Which of 15 films with (100) faces has a surface energy of 1.86 J/m², within 0.10 J/m²? To find out, the surface energy is calculated with PET-OMAD-S in UPET for one candidate at a time.

As a starting point, the mean nearest-neighbour distance of each candidate is taken from earlier calculations and shown in the table.

```
candidate,crystal structure,film,mean nearest-neighbour distance (Å)
TiTaSi2Ge2(100),C2,8.5 Å,2.560
K5Ca2Bi3(100),I4/mmm,11.3 Å,3.385
SnPb4S5(100),I4/mmm,8.5 Å,2.716
HfSnS4(100),P2_1,12.4 Å,2.451
LaIrGe3(100),I4mm,6.6 Å,2.570
KAgTe(100),P4/nmm,7.1 Å,2.959
ScVSi2(100),Pmn2_1,7.2 Å,2.469
Mg2SiSnN4(100),I-4,9.5 Å,1.862
CsPbBr3(100),I4/mcm,4.1 Å,3.032
GaInP2(100),Pmn2_1,6.0 Å,2.377
W3Mo2(100),C2/m,12.8 Å,2.628
Ga2In3As2P3(100),Imm2,4.1 Å,2.428
PtSi(100),Pnma,8.4 Å,2.386
Al2Ga3Sb5(100),Imm2,8.7 Å,2.644
WMoN2(100),Imm2,5.7 Å,2.072
```

In the search that follows, one guide is the trend seen earlier for films with (100) faces: where the mean nearest-neighbour distance is larger, the surface energy is mostly lower.

1. For PtSi(100), the first candidate, the calculation gives 1.66 J/m².
2. Since the value falls short of the target, the search moves to GaInP2(100), whose mean nearest-neighbour distance of 2.377 Å is smaller. Its result is 0.70 J/m².
3. Contrary to the rule of thumb, GaInP2(100) lies further from the target than the previous candidate. The mean nearest-neighbour distance alone does not decide the outcome, and the search goes on. Being too low, the value points to a smaller mean nearest-neighbour distance. Accordingly, Mg2SiSnN4(100) (1.862 Å) is calculated next, giving 2.90 J/m².
4. A linear estimate from the two latest results places the target near a mean nearest-neighbour distance of 2.105 Å. Among the remaining candidates, WMoN2(100) (2.072 Å) is closest, and its result is 1.91 J/m².

With this result inside the tolerance, the search among the crystals stops here.